For PdPtGe2 (Pmc2_1), the share of Ge replaced by Si is sought at which the mean nearest-neighbour distance equals 2.4830 Å within a tolerance of 0.0030 Å. The calculations are done with PBEsol in VASP 6.6.1. Runs are possible at 0, 25, 50, 75 and 100 %, and at no intermediate or other setting.

A first run is made at 25 %. It gives 2.4629 Å. The value is too low, but the direction in which to move is not yet known. A second run is therefore made at 50 %, giving 2.4560 Å. The direction of the last step was wrong. The next run, at 0 % on the other side, gives 2.4848 Å. The target is thus met within the tolerance, and the search concludes after three runs. By interpolation between the runs, a value of exactly 2.4830 Å corresponds to about 2.1 %.